## Crystals that contain iodine: finding a crystal by its transverse speed of sound

The question: which of 10 crystals that contain iodine has a transverse speed of sound of 1.5 km/s, within 0.1 km/s? The transverse speed of sound is calculated with PBEsol in Quantum ESPRESSO, for one candidate at a time.

We start from known values. Earlier calculations give the volume per atom listed here for each candidate.

| candidate | volume per atom (Å³) |
|---|---|
| Ca3AsI3 (Pm-3m) | 33.06 |
| Na2ICl (P4/mmm) | 28.16 |
| Li2ICl (P4/mmm) | 21.54 |
| Cs4I3Cl (Im-3m) | 43.25 |
| CaI2 (Pnnm) | 39.76 |
| CsSr2AsI2 (P-6m2) | 39.36 |
| K2ICl (P4/mmm) | 37.21 |
| Li4HI3 (Pm-3m) | 23.20 |
| KNaI2 (P4/mmm) | 38.19 |
| CsRb3I4 (Pm-3m) | 50.53 |

Earlier results for crystals that contain iodine show a pattern. Those with a larger volume per atom mostly have a lower transverse speed of sound. This guides our choice.

1. We begin with Na2ICl. It gives 1.9 km/s.
2. The result is above the target. We move to K2ICl, with a larger volume per atom of 37.21 Å³. Its result is 1.7 km/s.
3. The last two results, joined by a straight line, point to a volume per atom of roughly 46.26 Å³. Next: Cs4I3Cl (43.25 Å³), result 1.3 km/s.
4. Drawing a straight line through the last two results suggests a volume per atom of about 40.23 Å³. Next is CaI2, which comes nearest with 39.76 Å³. It returns 1.4 km/s.

So this crystal is the one sought. We stop here.